Sought is a crystal among 11 crystals of space group R32 whose degree of spin polarisation near the Fermi level lies within 2.0 % of 78.4 %. Calculations use PBEsol in Quantum ESPRESSO, one candidate after another. The table gives the known mean atomic mass of the candidates:

| candidate | mean atomic mass (u) |
|---|---|
| HfFe2PbO6 | 59.3 |
| VAlSe3 | 63.0 |
| CaZrRu2O6 | 42.9 |
| VAlS3 | 34.8 |
| CaZrFe2O6 | 33.9 |
| VAlO3 | 25.2 |
| BaTi3O6 | 37.7 |
| Cr3Mo3Pb2 | 107.3 |
| SrZrFe2O6 | 38.7 |
| SrTi3O6 | 32.7 |
| LaFe2BiO6 | 55.6 |

Since earlier results for crystals of space group R32 mostly pair a higher mean atomic mass with a lower degree of spin polarisation near the Fermi level, this trend directs the search. Starting with LaFe2BiO6, the result is 58.3 %. Since the value is too low, the search moves to a lower mean atomic mass. The choice is VAlS3 (34.8 u), which gives 99.2 %. The straight line through the last two points meets the target at a mean atomic mass near 45.4 u. The candidate closest to this is CaZrRu2O6 (42.9 u): 43.1 %. From the last two results, a linear estimate points to a mean atomic mass of about 37.8 u. Of the remaining crystals, BaTi3O6, at 37.7 u, is nearest. It gives 88.3 %. Drawing a straight line through the last two results gives a mean atomic mass of about 38.8 u for the target. Next, then, is SrZrFe2O6 (38.7 u), with 78.2 %. The search therefore ends here, after five runs, with the crystal that reaches 78.4 %.